# Searching crystals of space group R3m for a target minimum optical phonon frequency

We searched 11 crystals of space group R3m for a minimum optical phonon frequency of 138 cm⁻¹ within 5 cm⁻¹, calculating one candidate at a time with PBE in CP2K. The volume per atom of each candidate is known from earlier calculations and listed below.

\begin{tabular}{lr}
\hline
candidate & volume per atom (Å³) \\
\hline
YGaN2 & 15.27 \\
Hf2GeSn & 22.99 \\
SiPb3 & 37.55 \\
ZnCdTeSe & 29.79 \\
Al2CO & 11.58 \\
ZrSiC2 & 13.50 \\
GePb2C & 26.64 \\
YZnGaO4 & 12.82 \\
SnPb3 & 42.31 \\
Si3C & 14.85 \\
CaZnPI & 29.47 \\
\hline
\end{tabular}

The choice is guided by earlier results for crystals of space group R3m: where the volume per atom is larger, the minimum optical phonon frequency is mostly lower.

Starting with YGaN2, the minimum optical phonon frequency comes out as 105 cm⁻¹.

Too low. Next is Al2CO, with the smaller volume per atom of 11.58 Å³, giving 190 cm⁻¹.

A straight line through the last two results puts the target at a volume per atom of about 13.84 Å³. Closest among those left is ZrSiC2 (13.50 Å³), which gives 136 cm⁻¹.

ZrSiC2 reaches 136 cm⁻¹, which meets the target.